Task: among 10 crystals that contain magnesium, find one with a bulk modulus of 65.6 GPa ± 4.0 GPa. Each candidate is calculated separately with r2SCAN in VASP.

The formation energy of each candidate is known from earlier calculations:

| candidate | structure | formation energy (eV/atom) |
|---|---|---|
| Mg2SiO4 | spinel | -3.08 |
| Mg3Sn | Cu3Au type | -0.14 |
| MgSiAs2 | I-42d | -0.42 |
| Mg3BN3 | P4/mmm | -1.04 |
| MgCd3Se2S2 | R3m | -0.96 |
| MgGeN2 | P3m1 | -0.55 |
| MgBeHg2Te4 | P3m1 | -0.40 |
| MgHgSn2As4 | I-4 | -0.23 |
| Mg2InCuS4 | I-42m | -1.14 |
| Mg3GaN | Pm-3m | -0.48 |

The formation energy serves as a guide here, since earlier results for crystals that contain magnesium show that a higher formation energy mostly comes with a lower bulk modulus. Starting with MgCd3Se2S2, the bulk modulus comes out at 55.3 GPa. The value falls short of the target, so the next candidate has a lower formation energy. Mg2InCuS4, at -1.14 eV/atom, gives 66.1 GPa. It meets the target 65.6 GPa, and the search ends with this crystal.